# The share of Sb replaced by Bi at which MgAgSb (half-Heusler) reaches the wanted lattice parameter a

To find the share of Sb replaced by Bi at which MgAgSb (half-Heusler) has a lattice parameter a of 6.63 Å (within 0.01 Å), I did a series of PBEsol runs with GPAW. The set-up only allows runs at 0, 25, 50, 75 and 100 %, so I can't check any intermediate values.

The first run, at 75 %, gave 6.59 Å. That is below the target. To see which way the value moves, a second run was needed, and at 50 % it gave 6.54 Å.

A straight line through the last two runs reaches the target at about 95 %. The nearest available setting is 100 %, which gave 6.63 Å. That falls within the tolerance, so no further runs were needed.